### Screening crystals of space group Pmm2 by formation energy

We search 11 crystals of space group Pmm2 for one with a formation energy of -1.85 eV/atom within 0.10 eV/atom, calculating the formation energy with PBEsol in Quantum ESPRESSO for one candidate at a time. For each candidate, the mean nearest-neighbour distance is known from earlier calculations and appears in the table below.

| candidate | mean nearest-neighbour distance (Å) |
|---|---|
| NbCrN2 | 2.096 |
| Zr2HfTiSe8 | 2.699 |
| FeCoNi2 | 2.453 |
| Fe2CoCu3Pt2 | 2.482 |
| ScInN2 | 2.247 |
| TiNbVMoSi4 | 2.556 |
| ZrHf2GeO8 | 2.004 |
| Y2HSe2I | 2.538 |
| TiSnPb2O6 | 2.047 |
| BaSrZr2O6 | 2.206 |
| Mg2Cd4Te5Se | 2.760 |

Earlier results for crystals of space group Pmm2 show that those with a larger mean nearest-neighbour distance mostly have a higher formation energy, and this trend guides the choice among the candidates. Starting with Fe2CoCu3Pt2, we find a formation energy of -0.03 eV/atom. Since the result is too high, the next candidate has a smaller mean nearest-neighbour distance. For TiSnPb2O6 (2.047 Å), we obtain -1.90 eV/atom. This crystal therefore matches the target of -1.85 eV/atom, and the search stops after two runs.